Question: which of 13 crystals of space group Imma that contain palladium has a volume per atom of 20.1 Å³, within 0.2 Å³? We calculate the volume per atom with PBE+U in VASP, one candidate at a time.

Each candidate with its mean atomic mass, which we already have:

```json
[
  {"candidate": "CsCrPdF6", "mean atomic mass (u)": 45.0},
  {"candidate": "LiVPdO4", "mean atomic mass (u)": 32.6},
  {"candidate": "RbCoPdF5", "mean atomic mass (u)": 43.2},
  {"candidate": "KNiPdF5", "mean atomic mass (u)": 37.4},
  {"candidate": "Na2CrPdF7", "mean atomic mass (u)": 30.7},
  {"candidate": "KMnPdF5", "mean atomic mass (u)": 36.9},
  {"candidate": "Gd3GaPd5", "mean atomic mass (u)": 119.3},
  {"candidate": "RbFePdF5", "mean atomic mass (u)": 42.8},
  {"candidate": "MgMnPdO4", "mean atomic mass (u)": 35.7},
  {"candidate": "CsNiPdF5", "mean atomic mass (u)": 49.1},
  {"candidate": "Li2FePdF7", "mean atomic mass (u)": 28.1},
  {"candidate": "KCoPdF5", "mean atomic mass (u)": 37.4},
  {"candidate": "CsFePdF5", "mean atomic mass (u)": 48.8}
]
```

Among crystals of space group Imma that contain palladium, a higher mean atomic mass has mostly gone with a larger volume per atom in earlier results, so the search uses that.

KMnPdF5 first. Its volume per atom is 16.4 Å³.

Too low, so we go to a higher mean atomic mass: CsNiPdF5 (49.1 u), which gives 16.9 Å³.

Below target. Next is Gd3GaPd5, with a higher mean atomic mass of 119.3 u. Result: 20.2 Å³.

So this is the crystal we were looking for.